**Adjusting the pressure to set the density of Ba3B2As4 (P2_12_12_1)**

We seek the pressure at which Ba3B2As4 (P2_12_12_1) has a density of 5.1 g/cm³, to within 0.1 g/cm³, and determine it with PBEsol calculations in the unnamed code. Calculations are available only at the following settings: 0, 2, 4, 6 and 8 GPa.

A first calculation at 8 GPa yields 5.6 g/cm³.

It helps here to recall that pressure raises the density. The value obtained so far is too high, so the next run uses 4 GPa, on the side this indicates, and yields 5.1 g/cm³. The result meets the target of 5.1 g/cm³ within the tolerance, which ends the search after two runs.